### A search over thickness of a film with (101) faces for a chosen mean nearest-neighbour distance of Zr2Fe (I4/mcm)

To find the thickness of a film with (101) faces at which Zr2Fe (I4/mcm) had a mean nearest-neighbour distance of 2.515 Å, within 0.006 Å, a series of PBEsol calculations was run in VASP. The calculations were restricted to the settings 4.2, 6.3, 8.3 and 10.4 Å, and no other values were accessible.

At 10.4 Å, the first run gave 2.540 Å.

At the outermost setting the value was too high. This left the settings on one side only, and of these 8.3 Å was taken next. It gave 2.511 Å.

This met the target within the tolerance, which concluded the search.